**Search among crystals of space group C2/m for a set density**

This memo tracks a search over 14 crystals of space group C2/m. Target density: 6.6 g/cm³, within 0.4 g/cm³. Runs use PBE in SIESTA, one crystal at a time.

Candidates and their known mean atomic mass:

| candidate | mean atomic mass (u) |
|---|---|
| Ba2LaNbSe6 | 98 |
| Al4Ni3 | 41 |
| Ca6GaAu | 63 |
| Ta5WN6 | 98 |
| TiW5N6 | 88 |
| HfSiO4 | 45 |
| GaAuS2 | 83 |
| ScAlN2 | 25 |
| TaMo5N6 | 62 |
| Hg6SeS5 | 120 |
| ZrTa2Ga9 | 90 |
| NiCuAg2Au4Sn4 | 133 |
| Ta3Nb4N7 | 72 |
| Si2Ge | 43 |

For crystals of space group C2/m, earlier results show a trend: those with a higher mean atomic mass mostly have a higher density. The search uses this.

1. We start with Ta5WN6. Result: 15.0 g/cm³.
2. Too high. Next is a crystal with a lower mean atomic mass: ScAlN2, at 25 u. It gives 4.1 g/cm³.
3. Too low. We choose HfSiO4, with a higher mean atomic mass of 45 u. It gives 6.5 g/cm³.

This is the crystal in question, and the search is done.